## Screening crystals of space group Im-3 that contain antimony for a target lattice parameter a

We searched among 10 crystals of space group Im-3 that contain antimony for one with a lattice parameter a of 9.3276 Å, within 0.0100 Å, calculating the lattice parameter a with r2SCAN in the unnamed code for one candidate at a time.

The mean atomic mass of each candidate is already known and is listed in the following table.

| candidate | mean atomic mass (u) |
|---|---|
| EuOs4Sb12 | 139.65 |
| NaCo4Sb12 | 101.17 |
| CaOs4Sb12 | 133.07 |
| RhSb3 | 117.05 |
| LaOs4Sb12 | 138.88 |
| CoSb3 | 106.05 |
| FeSb3 | 105.28 |
| NiSb3 | 105.99 |
| NaNi4Sb12 | 101.11 |
| NaFe4Sb12 | 100.44 |

The choice of candidates was guided by earlier results for crystals of space group Im-3 that contain antimony, in which a higher mean atomic mass mostly goes together with a larger lattice parameter a. The first candidate, EuOs4Sb12, gives a lattice parameter a of 9.3727 Å. This is above the target, so we turned to a crystal with a lower mean atomic mass, namely CaOs4Sb12 (133.07 u), which gives 9.3710 Å. As the value lies above the target, the search continued with RhSb3, which has a lower mean atomic mass of 117.05 u and gives 9.3109 Å. The search does not yield a crystal with the desired properties. On the basis of the results already in hand and the rule that directed the choice of candidates, such a crystal would have a mean atomic mass from 117.05 u to 133.07 u, but none of the untried candidates lies in this range. The nearest approach to it came from RhSb3, with 9.3109 Å.